Among 14 crystals that contain tantalum, a crystal with a shear modulus of 96.97 GPa, within 6.00 GPa, was sought. Candidates were calculated one after another with PET-OMat-S in UPET 0.3.1.

The table below lists the formation energy of the candidates, as obtained in earlier calculations.

| candidate | structure | formation energy (eV/atom) |
|---|---|---|
| Ta2NbN3 | P-6 | −1.1445 |
| ZrTaAlC | P-3m1 | −0.6119 |
| TiTaAl3Ni3 | R3m | −0.4082 |
| Ta6V7 | R-3m | −0.0818 |
| TiTaNb2Ni8 | R3m | −0.2382 |
| TaNb3VN5 | Cm | −1.1506 |
| TaCoRuMo | Pmmm | −0.0535 |
| TaAl2Ni | I-4m2 | −0.2197 |
| ZrTaSiGe | Pmm2 | −0.3605 |
| Mg2ScTa | Pmm2 | 0.2486 |
| TaPt2Si3 | Pmc2_1 | −0.5858 |
| TiTaAg2 | P4/mmm | 0.2209 |
| TiTaW2 | P4/mmm | −0.0037 |
| TiTa2Al9 | Fmmm | −0.3481 |

Among crystals that contain tantalum, earlier results had shown that a higher formation energy was mostly accompanied by a lower shear modulus. I used this to choose the next candidate.

The search began with TiTa2Al9, which gave 83.45 GPa. To bring the value up, the search moved to a lower formation energy: TiTaAl3Ni3, with −0.4082 eV/atom, gave 47.72 GPa. With TiTaAl3Ni3, the value moved further from the target, against expectation. This indicated that other factors besides the formation energy played a part, and the search continued. As the result lay below the target, TaPt2Si3 was taken next for its lower formation energy of −0.5858 eV/atom, and it gave 78.51 GPa. A linear estimate from the last two results put the target near a formation energy of −0.6923 eV/atom. The closest remaining candidate was ZrTaAlC (−0.6119 eV/atom), which gave 97.08 GPa. This crystal therefore matched the target of 96.97 GPa, and the search was complete after four runs.